**The band gap of crystals of two elements and the search for a prescribed value**

Among 12 crystals of two elements, a crystal is sought whose band gap is 2.869 eV, to within 0.300 eV. For this purpose the band gap is calculated candidate by candidate with HSEsol using the unnamed code. The geometries had been obtained in advance by relaxation with PBE. The candidates are listed below together with their mean atomic mass, which is already known.

<table>
<tr><th>candidate</th><th>structure</th><th>mean atomic mass (u)</th></tr>
<tr><td>CdO</td><td>wurtzite</td><td>64.2</td></tr>
<tr><td>HfN</td><td>rock salt</td><td>96.2</td></tr>
<tr><td>LiCl</td><td>rock salt</td><td>21.2</td></tr>
<tr><td>SiO2</td><td>C222_1</td><td>20.0</td></tr>
<tr><td>ZrO2</td><td>P2_1/c</td><td>41.1</td></tr>
<tr><td>SiGe</td><td>R-3m</td><td>50.4</td></tr>
<tr><td>PbS</td><td>rock salt</td><td>119.6</td></tr>
<tr><td>GaN</td><td>wurtzite</td><td>41.9</td></tr>
<tr><td>TiO2</td><td>C2/m</td><td>26.6</td></tr>
<tr><td>GeC7</td><td>P-43m</td><td>19.6</td></tr>
<tr><td>In2O3</td><td>C2/m</td><td>55.5</td></tr>
<tr><td>TiGe</td><td>zinc blende</td><td>60.2</td></tr>
</table>

For crystals of two elements, a higher mean atomic mass has mostly been found to go with a smaller band gap in earlier results, and the choice of the next candidate is guided accordingly.

The calculation is first performed for SiGe, yielding a band gap of 0.926 eV. A crystal with a lower mean atomic mass is needed because the last value is too low. The choice falls on LiCl (mean atomic mass 21.2 u), which gives 7.477 eV. A linear estimate from the last two results puts the target at a mean atomic mass of about 41.7 u. The closest remaining candidate is GaN (41.9 u), for which 2.883 eV is obtained. The target of 2.869 eV is met within the tolerance, and the search among the crystals ends here.